Search for a target minimum optical phonon frequency among crystals of space group Cm

The question is which of 13 crystals of space group Cm has a minimum optical phonon frequency of 140.0 cm⁻¹, within 5.0 cm⁻¹. The minimum optical phonon frequency is calculated for one candidate at a time with PET-OMat-S in UPET.

For each candidate, the bulk modulus has already been calculated. The values are as follows.

```
candidate	bulk modulus (GPa)
SiC11	352.4
Hg2SeS	44.7
Ti3NbSi8	136.1
Nb3Si3C5	210.1
WMo6C7	350.3
Pd8Si5Ge3	134.0
ZnCd2HgSe4	45.7
Al3Ga2As3P2	69.3
Si10GePb	75.4
Al2Sb6PN7	64.7
Si2Ge3Sn5	46.5
AlCuAg2	103.0
AlGa2As3	61.9
```

Earlier results show a trend for crystals of space group Cm: those with a higher bulk modulus mostly have a higher minimum optical phonon frequency. Candidates are chosen with this in mind. The first calculation concerns SiC11. Its minimum optical phonon frequency comes out at 306.0 cm⁻¹. As the value is too high, a candidate with a lower bulk modulus is selected, namely Pd8Si5Ge3, with 134.0 GPa. Its result is 68.5 cm⁻¹. From the last two results, a straight line gives a bulk modulus of about 199.7 GPa as the estimate for the target. The candidate closest to it among those remaining is Nb3Si3C5 (210.1 GPa), for which the calculation gives 142.6 cm⁻¹. This crystal is therefore the one sought, and the search ends here.